A minimum direct gap of 4.663 eV, within 0.100 eV, is the target for a search among 10 crystals that contain aluminium. Each candidate is calculated in turn with r2SCAN in GPAW. All structures had previously been relaxed using PBEsol. Each candidate is listed below with its known mean atomic mass.

| candidate | mean atomic mass (u) |
|---|---|
| GaAlAs2 (Cm) | 61.6 |
| Sc2Al2GaSb5 (Imm2) | 82.2 |
| Sc2AlInO6 (P-6m2) | 32.8 |
| ScAl5N6 (R3) | 22.0 |
| Al2GaInP4 (Cm) | 45.3 |
| AlGa7Sb3As5 (Cm) | 78.4 |
| TaAlO4 (P-4m2) | 45.3 |
| AlCuSe2 (I-42d) | 62.1 |
| Al2Ga4As5P (Cm) | 61.5 |
| LaYAl2O6 (R32) | 37.8 |

For crystals that contain aluminium, earlier results indicate that the minimum direct gap is mostly smaller where the mean atomic mass is higher. Candidates are chosen accordingly. The first candidate is Sc2AlInO6, with a calculated minimum direct gap of 3.289 eV. As the last value lies below the target, ScAl5N6, with a lower mean atomic mass of 22.0 u, follows. It yields 4.629 eV. This is the crystal that was looked for. The search is concluded after two runs.